The Drude plasma energy across crystals of two elements: a search for a set value

Among 14 crystals of two elements, one with a Drude plasma energy of 5.6 eV to within 0.2 eV is sought. Candidates are calculated one after another, using PBEsol in VASP 6.6.1. The Fermi velocity of each candidate is known from earlier calculations and is listed below.

| candidate | mean Fermi velocity (×10⁵ m/s) |
|---|---|
| ReO3 (ReO3 type) | 8.6 |
| VNi3 (I4/mmm) | 2.7 |
| AgAu3 (I4/mmm) | 12.2 |
| RuMo (P-3m1) | 4.4 |
| CoN (zinc blende) | 5.1 |
| NbGa2 (P6/mmm) | 4.6 |
| TaPd2 (Immm) | 5.2 |
| TiW2 (Fmmm) | 4.6 |
| Zr3Al (Cu3Au type) | 3.4 |
| Al3Ni (P-6m2) | 6.0 |
| NbMo3 (Immm) | 7.2 |
| In2Pb (antifluorite) | 7.6 |
| Ag3Au (Pmm2) | 11.4 |
| AlRe2 (I4/mmm) | 4.9 |

For crystals of two elements, earlier results indicate that the Drude plasma energy is mostly higher where the Fermi velocity is higher. This trend is used to select the next candidate.

The first candidate is VNi3, with a calculated Drude plasma energy of 3.9 eV. This is below the target, so a crystal with a higher Fermi velocity is taken next: Al3Ni, with a Fermi velocity of 6.0 ×10⁵ m/s. It gives 6.4 eV. A linear estimate from the last two results puts the target near a Fermi velocity of 4.9 ×10⁵ m/s. The nearest remaining candidate is AlRe2 (4.9 ×10⁵ m/s), which yields 4.9 eV. From the last two results, a linear estimate locates the target at a Fermi velocity of about 5.4 ×10⁵ m/s. TaPd2, at 5.2 ×10⁵ m/s, is the closest candidate left and gives 5.6 eV. The value is within the tolerance of the target, so this is the crystal that was looked for, and four runs were needed.